**Selecting from crystals that contain tellurium by density**

Target: a density of 6.7 g/cm³, within 0.1 g/cm³, among 10 crystals that contain tellurium. Candidates are computed one by one using PBEsol in VASP 6.6.1. Candidates and their mean atomic mass, known beforehand:

| candidate | structure | mean atomic mass (u) |
|---|---|---|
| SrZrTeO2 | P4/mmm | 67.69 |
| ZrRuTe | half-Heusler | 106.63 |
| Ge2Bi2Te3Se2 | Cm | 122.66 |
| AsTe | P6_3/mmc | 101.26 |
| GaInTe3 | C2/m | 113.47 |
| Cu2HgGeTe4 | I-42m | 113.84 |
| ZnCd2Te2Se | I-4m2 | 104.06 |
| CdPb3Te4 | Imma | 155.55 |
| SrCa3Te4 | Pm-3m | 89.78 |
| ZnTeH4N2 | P2_1 | 28.13 |

For crystals that contain tellurium, earlier results mostly pair a higher mean atomic mass with a higher density, and this guides the search.

The first candidate is SrCa3Te4, with a density of 4.6 g/cm³. Since the value is too low, we pick Ge2Bi2Te3Se2 with its higher mean atomic mass (122.66 u) and obtain 6.9 g/cm³. From a straight line through the last two points, the mean atomic mass should be near 119.80 u. We choose Cu2HgGeTe4, with 113.84 u, and obtain 6.7 g/cm³. After three runs, Cu2HgGeTe4 gives 6.7 g/cm³ and meets the target of 6.7 g/cm³.